# Searching among crystals that contain sulfur for a chosen density

Which of these 15 crystals that contain sulfur has a density of 5.06 g/cm³, within 0.10 g/cm³? To find out, we calculate the density candidate by candidate, with PBE in VASP.

Each candidate comes with a known mean atomic mass, listed here.

```
candidate	mean atomic mass (u)
Y4S5O (Cm)	53.19
Sc2AlGaS6 (R3)	37.90
MnCrS4 (Cmmm)	39.20
Mg2ZnS3 (P3m1)	35.03
Hf3Sb2S3 (P-62m)	109.40
Zr3HfS8 (Amm2)	59.05
CaBe2CS (P3m1)	20.43
Ga2SeS2 (Imm2)	56.51
Cd4SeS3 (R3m)	78.10
HgS2 (Pa-3)	88.24
Al4Te2SeS (Pm)	59.27
ZnGa4HgS8 (C2)	57.24
Cd3NiS4 (Amm2)	65.52
Mg3Sn2PbSe3S3 (Cm)	70.89
Sc2PbS4 (Pnma)	60.76
```

To choose among the candidates, we use a trend seen in earlier results for crystals that contain sulfur: those with a higher mean atomic mass mostly show a higher density. Our starting candidate is Hf3Sb2S3. Its density turns out to be 7.86 g/cm³. This is too high, so we turn to a crystal with a lower mean atomic mass: Cd3NiS4, whose mean atomic mass is 65.52 u. It gives 4.59 g/cm³. A linear estimate gives a mean atomic mass of about 71.83 u. Among the remaining candidates, Mg3Sn2PbSe3S3 comes closest at 70.89 u. It gives 5.03 g/cm³. That matches the target of 5.06 g/cm³, so this is the crystal we wanted, and the search is complete after three runs.